Aim: to find which of 13 crystals that contain carbon has a minimum direct gap of 2.747 eV, within 0.100 eV. The minimum direct gap is calculated with optB88-vdW in VASP 6.6.1, one candidate at a time. Earlier calculations give the following values of mean nearest-neighbour distance for the candidates.

| candidate | mean nearest-neighbour distance (Å) |
|---|---|
| Se2C (Pa-3) | 1.71 |
| In4SeC2S (I-4) | 2.32 |
| Al4SeC2S (I-4) | 2.09 |
| K2PtC2 (P-3m1) | 2.10 |
| Se2C (Pbcn) | 1.71 |
| CO2 (Pa-3) | 1.17 |
| GeSiC2 (R3m) | 1.78 |
| GeC5 (P3m1) | 1.60 |
| HfC (zinc blende) | 2.18 |
| SiC5 (P3m1) | 1.59 |
| GeC (zinc blende) | 2.01 |
| CS2 (rutile) | 1.55 |
| CaC2 (I4/mmm) | 1.69 |

Among crystals that contain carbon, earlier calculations indicate that a larger mean nearest-neighbour distance usually goes with a smaller minimum direct gap, and the search is guided accordingly.

First to be calculated is In4SeC2S, with 0.299 eV. Too low. Moving to a smaller mean nearest-neighbour distance, the search takes GeSiC2, whose mean nearest-neighbour distance is 1.78 Å, and obtains 2.143 eV. The last two results, taken on a straight line, point to a mean nearest-neighbour distance of about 1.60 Å. The next candidate is therefore GeC5 (1.60 Å), giving 2.430 eV. The result falls short of the target. The next candidate therefore has a smaller mean nearest-neighbour distance: CS2 (1.55 Å), which gives 2.731 eV. This crystal meets the target of 2.747 eV, which concludes the search after four runs.